Search over biaxial strain in the (001) plane for a target minimum direct gap of Ga3AlN4 (Pm)

At which biaxial strain in the (001) plane does the minimum direct gap of Ga3AlN4 (Pm) reach 4.373 eV, within 0.010 eV? PBE0@PBE calculations in GPAW 26.7.0 answer this. Geometries come from an earlier relaxation with PBE. No setting other than -3, -2, -1 and 0 % can be run.

At −2 %, the first result is 4.307 eV.

The value falls short of the target. To find the direction, a second run is made at −3 %. It gives 4.373 eV.

The result is close enough to 4.373 eV, and the search ends here.